### Searching crystals that contain tantalum for one with a wanted maximum zone-centre phonon frequency without LO shift

Finding which of the 11 crystals that contain tantalum has a maximum zone-centre phonon frequency without LO shift of 961.94 cm⁻¹, within 20.00 cm⁻¹, meant calculating the candidates one after the other, which I did with SevenNet-l3i5 in SevenNet.

The mean atomic mass, which did not need calculating, is given for each candidate in the table below.

| candidate | structure | mean atomic mass (u) |
|---|---|---|
| TaNb4Mo5 | P4/mmm | 103.23 |
| TaAg2SbO6 | R-3 | 61.44 |
| Ba2TiTaO6 | P4/mmm | 59.95 |
| Ba2ScTaO6 | Pmm2 | 59.66 |
| TaNb3As2P2 | Pmm2 | 83.93 |
| TaPb2SbS6 | C2/m | 90.95 |
| ScTaSn2O6 | Fm-3m | 55.93 |
| HfTiTa2N4 | P2/m | 80.54 |
| KNaTa2S6 | P4/mmm | 61.63 |
| KLiTa2O6 | Cmmm | 50.39 |
| TaNb2VO10 | P4mm | 41.26 |

In earlier results for crystals that contain tantalum, the ones with a higher mean atomic mass mostly have a lower maximum zone-centre phonon frequency without LO shift, so I picked candidates with that in mind.

To begin with I took KLiTa2O6, which gave 875.71 cm⁻¹. That is too low, so next I took a crystal with a lower mean atomic mass: TaNb2VO10, whose mean atomic mass is 41.26 u. It gave 972.65 cm⁻¹. That makes this crystal the one being looked for, and the search stops here.